I wanted to find the strain along [001] under uniaxial stress at which PbTiO3 (P4mm) has a minimum direct gap of 2.12 eV (tolerance 0.01 eV), so I ran FLEUR MaX-R8.1 with WC at several settings. Before these calculations I had relaxed the crystal structures with PBEsol. Of all the settings, only -1.5, -0.75, 0, +0.75 and +1.5 % are open to me for runs.

My first run, at 0 %, gave 2.19 eV. That is too high, and from one run I couldn't tell which way to go, so I tried -1.5 % next. It gave 2.05 eV. Following a straight line through the last two results, I expected the target near -0.75 %. So I tried -0.75 %, the nearest setting, and got 2.12 eV. This meets the target of 2.12 eV within the tolerance, and I ended the search after three runs.